This search runs through 11 crystals that contain oxygen, one PBE calculation in the unnamed plane-wave code at a time, until an elastic constant C11 of 278.09 GPa, within 8.00 GPa, turns up.

The table below shows the volume per atom of every candidate, taken from earlier calculations.

| candidate | structure | volume per atom (Å³) |
|---|---|---|
| Zn2SnO4 | spinel | 11.988 |
| SiO2 | rutile | 8.047 |
| ScAlIn2O6 | P-6m2 | 12.234 |
| MgGeSn2O6 | R3 | 12.708 |
| Al3InO6 | R3 | 9.733 |
| CsScMo2O8 | P-3m1 | 20.959 |
| La2Si3N4O3 | P-42_1m | 13.189 |
| K2TaVO6 | P4/mmm | 12.208 |
| HfAl2SnO6 | P4/mmm | 10.312 |
| MgNi3O4 | Pm-3n | 9.518 |
| WSO6 | P4/mmm | 12.414 |

Earlier results for crystals that contain oxygen show that those with a larger volume per atom mostly have a lower elastic constant C11. This trend guides the choice of candidates.

1. MgNi3O4 goes first, with an elastic constant C11 of 358.10 GPa.
2. Since the value lies above the target, we choose K2TaVO6 for its larger volume per atom, 12.208 Å³. Its result is 372.23 GPa.
3. K2TaVO6 goes the wrong way, which shows that the volume per atom alone does not decide the outcome. We carry on. To bring the value down, we try La2Si3N4O3, with a volume per atom of 13.189 Å³, which is larger. It returns 274.15 GPa.

The result meets the target of 278.09 GPa, so this crystal is the answer.